Which of 10 crystals of space group P-42_1m that contain oxygen has a band gap of 0.9 eV, within 0.2 eV? We calculated the band gap with r2SCAN in GPAW, one candidate at a time. Values of the formation energy from earlier calculations are collected for all candidates in the following table.

```json
[
  {"candidate": "SnSiO4", "formation energy (eV/atom)": -2.23},
  {"candidate": "VSnO4", "formation energy (eV/atom)": -2.20},
  {"candidate": "SiGeO4", "formation energy (eV/atom)": -2.29},
  {"candidate": "HfSnO4", "formation energy (eV/atom)": -2.79},
  {"candidate": "NbVO4", "formation energy (eV/atom)": -2.82},
  {"candidate": "Sr2CdSi2O7", "formation energy (eV/atom)": -2.88},
  {"candidate": "Sr2MgSi2O7", "formation energy (eV/atom)": -3.20},
  {"candidate": "TiRuO4", "formation energy (eV/atom)": -2.17},
  {"candidate": "IrRuO4", "formation energy (eV/atom)": -1.08},
  {"candidate": "HfNbO4", "formation energy (eV/atom)": -3.19}
]
```

The choice of candidates was guided by earlier results for crystals of space group P-42_1m that contain oxygen, in which a higher formation energy mostly goes with a smaller band gap. The first candidate, SnSiO4, gives a band gap of 2.9 eV. With the value above the target, the search moved to TiRuO4, a crystal with a higher formation energy (-2.17 eV/atom), which gives 0.0 eV. Since the result is too low, VSnO4, whose formation energy is lower at -2.20 eV/atom, was calculated next, giving 0.8 eV. With the tolerance met, this crystal is identified as the one sought.